# Biaxial strain in the (001) plane as a means to set the band gap of InP3O9 (Cc)

At which biaxial strain in the (001) plane does the band gap of InP3O9 (Cc) come to 7.006 eV, within 0.009 eV? This is answered with PBE0@PBE in GPAW. Before these calculations, the structures were relaxed with PBE. The available runs are limited to -0.8, 0, +0.8 and +1.6 %.

The first run, at 0 %, gives 7.066 eV. The result is too high, but one run cannot show which way to move. A second run at +1.6 % gives 6.931 eV.

A straight line through the last two points crosses the target at about +0.71 %. The run at +0.8 %, the nearest setting, gives 7.003 eV. With this, the target is reached. Three runs were needed in total.